# Search over pressure for a target lattice parameter a in Ru (hcp)

At which pressure does the lattice parameter a of Ru (hcp) come to 2.6986 Å, within 0.0007 Å? EAM calculations in LAMMPS 22 Jul 2025 were used to find out. Only the settings 0, 2.5, 5, 7.5 and 10 GPa were available for runs.

The first run, at 0 GPa, gave 2.7045 Å. The last result was too high. The next setting, 2.5 GPa, was chosen on the side indicated by the fact that pressure usually shortens the lattice parameters. It gave 2.6990 Å. The tolerance was met, and the search ended here.